I search 15 crystals of space group P3m1 that contain sulfur for a band gap of 1.8 eV, within 0.1 eV. Each candidate gets its own HSE06+D3(BJ) calculation in VASP. These values use structures that I first relax with PBEsol. The mean atomic mass is known for all candidates, as listed below.

| candidate | mean atomic mass (u) |
|---|---|
| CdHgSeS | 106.01 |
| Zn2Be2SeS3 | 40.49 |
| Cd2HgSeS2 | 94.75 |
| LaAgSO | 73.71 |
| Zn5HgS6 | 59.99 |
| BeCdSeS | 58.11 |
| Mg2TeS | 52.07 |
| Hg2TeS | 140.21 |
| ZnHgSeS | 94.25 |
| CdZnS2 | 60.48 |
| MgZnSeS | 50.18 |
| Zn2SeS | 60.45 |
| Zn5SnS6 | 53.16 |
| Zn2Cd2SeS3 | 66.34 |
| Cd2SeS | 83.96 |

The choice follows a trend from earlier results for crystals of space group P3m1 that contain sulfur: a higher mean atomic mass mostly comes with a smaller band gap.

I start with Zn2SeS, which gives 2.7 eV. Since the result lies above the target, I pick LaAgSO, whose mean atomic mass is higher at 73.71 u. It gives 1.1 eV. A straight line through the last two results puts the target at a mean atomic mass of about 67.91 u. Of the crystals left, Zn2Cd2SeS3 comes nearest (66.34 u), and it gives 1.9 eV. This lies within the tolerance, so the search ends with this crystal after three runs.